### Which of the crystals that contain lithium has the band gap we want

Here's the question. We have 11 crystals that contain lithium. Which one has a band gap of 4.298 eV, within 0.300 eV? We calculate the band gap with G0W0@PBE in ABINIT 10.8.3, one candidate at a time. We didn't relax the structures in this step. They'd been relaxed with PBE before.

For each candidate we already know the mean atomic mass. Here it is:

```
candidate,structure,mean atomic mass (u)
LiCl,rock salt,21.2
Li2SnN2,P-3m1,32.1
Li2ZrN2,P-3m1,26.6
LiYTeO,P3m1,59.9
LiCl,NiAs type,21.2
Li2O,Pn-3m,10.0
Li2Se,antifluorite,31.0
LiI,rock salt,66.9
Li2H2SO,Pm,10.7
LiBeSb,P6_3/mmc,45.9
LiBeBi,P6_3/mmc,75.0
```

In crystals that contain lithium, earlier results link the two the other way round. A higher mean atomic mass mostly means a smaller band gap. We let that steer the choice.

1. First candidate: LiYTeO. Result: 1.335 eV.
2. Too low. So next we want a lower mean atomic mass. That's Li2SnN2, at 32.1 u. It gives 2.652 eV.
3. The value is too low, so we move to a lower mean atomic mass. We take LiCl (rock salt) (21.2 u) and get 9.011 eV.
4. Draw a straight line through the last two results. Target at a mean atomic mass of about 29.3 u. So we take Li2Se, whose mean atomic mass is 31.0 u. That gives 4.456 eV.

Good. This is the crystal we wanted.